MgO (rock salt) and strain along [111] under uniaxial stress: a step-by-step search for a wanted band gap

The task is to find the strain along [111] under uniaxial stress at which MgO (rock salt) has a band gap of 6.482 eV, give or take 0.020 eV. We use G0W0@PBE in VASP and try one setting after another. The geometry of each crystal was taken from a previous relaxation, which used PBE as its method. Only -3, -1.5, 0, +1.5 and +3 % are available as settings for the runs, and any answer must be chosen from among them.

We begin with a first run at 0 %, which gives 6.850 eV. The value is above the target. Since one run does not show the direction, we try +3 % next and get 6.473 eV. The run at +3 % gives 6.473 eV, which meets the target, and the search ends here after two runs. By interpolating between our results, we find that exactly 6.482 eV corresponds to about +2.93 %.